### Matching a target density of states near the Fermi level within crystals that contain lanthanum

Among 8 crystals that contain lanthanum, we look for a density of states near the Fermi level of 0.28 states/eV per atom, within 0.03 states/eV per atom, and run PBEsol in VASP on one candidate at a time.

From earlier calculations, the mean nearest-neighbour distance of each candidate is known:

\begin{tabular}{lrr}
\hline
candidate & structure & mean nearest-neighbour distance (Å) \\
\hline
LaIn5Ir & P4/mmm & 2.9095 \\
LaNi4Cu & P-6m2 & 2.4986 \\
LaSc & P4/mmm & 3.3671 \\
LaRu2BiO6 & R32 & 2.0918 \\
Li2La & cubic Laves & 3.1652 \\
LaPd2P2 & I4/mmm & 2.5233 \\
LaIn2Ni & Cmmm & 2.7443 \\
LaMn2Ge2 & I4/mmm & 2.5572 \\
\hline
\end{tabular}

Among crystals that contain lanthanum, a larger mean nearest-neighbour distance mostly goes with a higher density of states near the Fermi level, according to earlier results. The search uses this to pick the next candidate.

LaSc comes first and gives 1.09 states/eV per atom. Too high. The next candidate, LaPd2P2, has a smaller mean nearest-neighbour distance (2.5233 Å) and yields 0.30 states/eV per atom. That matches the target of 0.28 states/eV per atom, and the search stops after two runs.